### Searching crystals that contain sulfur for a target minimum direct gap

We want a crystal with a minimum direct gap of 3.02 eV, give or take 0.09 eV, from a set of 8 crystals that contain sulfur. Each candidate gets its own DD-PBE0 calculation in VASP. The crystal structures were relaxed beforehand with r2SCAN+D3(BJ). The mean atomic mass of each candidate is known in advance and listed here.

\begin{tabular}{lr}
\hline
candidate & mean atomic mass (u) \\
\hline
H16C11S2 (P-1) & 7.32 \\
SO2 (Aea2) & 21.35 \\
ZrPt3S8 (P-3m1) & 77.75 \\
GeS2 (P3\_121) & 45.58 \\
GeS2 (CdI2 type) & 45.58 \\
GaS (P6\_3/mmc) & 50.89 \\
ZrHf3S8 (P-3m1) & 73.60 \\
GaS (R3m) & 50.89 \\
\hline
\end{tabular}

For crystals that contain sulfur, the mean atomic mass and the minimum direct gap have mostly moved in opposite directions in earlier results. So we pick candidates with that in mind.

Candidate one is ZrHf3S8, which gives 1.86 eV.

That is too low, so next is a crystal with a lower mean atomic mass. This is GaS (P6_3/mmc), at 50.89 u, and it gives 2.86 eV.

The value falls short, so we pick GeS2 (P3_121), with a lower mean atomic mass of 45.58 u. Its result is 3.01 eV.

This is the crystal we were looking for, so the search stops here.